Determination of the strain along [001] under uniaxial stress that sets the uniaxial stress of Si4Ge5Sn (I-4)

The task is to find the strain along [001] under uniaxial stress at which the uniaxial stress of Si4Ge5Sn (I-4) reaches 0.41 GPa, within 0.08 GPa. This is determined by calculations with PET-MAD-S 1.6 in UPET. Calculations are available only at the following settings: -1, -0.5, +0.5 and +1 %.

A first calculation at −0.5 % yields −0.38 GPa. The current result is too low. Since more stretching needs more tensile stress, the next run uses +0.5 %, on the side this indicates. It gives 0.45 GPa. The result is within the tolerance, so no further runs are needed. Total: two runs.